# Biaxial strain in the (110) plane as a control on the in-plane stress of YO (zinc blende)

Using PBE in SIESTA 5.4.2, we searched for the biaxial strain in the (110) plane giving an in-plane stress of -3.486 GPa for YO (zinc blende), to within 0.400 GPa. Only the settings -2, -1, +1 and +2 % were accessible to the calculations.

We started at +1 %, which gave 1.781 GPa. Because more stretching needs more tensile stress, and the value so far was too high, we moved to -1 %. It gave -1.803 GPa.

From a straight line through the last two points, the target lay at about -1.9 %. The run at -2 %, the nearest setting, gave -3.648 GPa. This met the target of -3.486 GPa within the tolerance after three runs in total.